This memo records a search among 13 single layers for an electron affinity of 4.937 eV within 0.090 eV, calculating one candidate at a time with LDA in SIESTA. The geometries used here come from an earlier relaxation with r2SCAN+rVV10. For each candidate, band gap is already available from earlier calculations:

| candidate | band gap (eV) |
|---|---|
| NbSn2BiO6 | 2.69 |
| GeBiSbTe4 | 0.84 |
| Hg2MoO4 | 2.46 |
| SnBiSbTe4 | 0.74 |
| Ge2Sb2S5 | 0.61 |
| WMoTe4 | 1.08 |
| B2O3 | 5.09 |
| Ge2Sb2Se5 | 0.61 |
| MgH2O2 | 3.90 |
| MoSe2 | 1.49 |
| MoTe4Br | 1.08 |
| TiGeO3 | 1.71 |
| Ag2WSe4 | 1.15 |

Earlier results for single layers show that a larger band gap mostly goes with a smaller electron affinity. This guides the choice among single layers.

The search starts with MoTe4Br, which gives 4.140 eV.

To raise the value, a crystal with a smaller band gap is taken: Ge2Sb2S5, at 0.61 eV. Its result is 5.012 eV.

This crystal is the one sought. The search is complete.